Si3GeC6 (Cm): finding the right biaxial strain in the (001) plane for a target density

So for Si3GeC6 (Cm), we're looking for the biaxial strain in the (001) plane where the density comes out at 3.893 g/cm³, within 0.010 g/cm³. The runs are PBE, done in Quantum ESPRESSO. Runs are possible at -2, -1, 0, +1 and +2 %. That's the full list.

At +1 %, the result is 3.795 g/cm³. That's our starting point. Our value is too low. Because stretching a crystal usually lowers its density, the next step is -1 %. It gives 3.900 g/cm³. This one is within the tolerance. So we are finished. It took two runs. Between the runs, an interpolation puts exactly 3.893 g/cm³ near -0.87 %.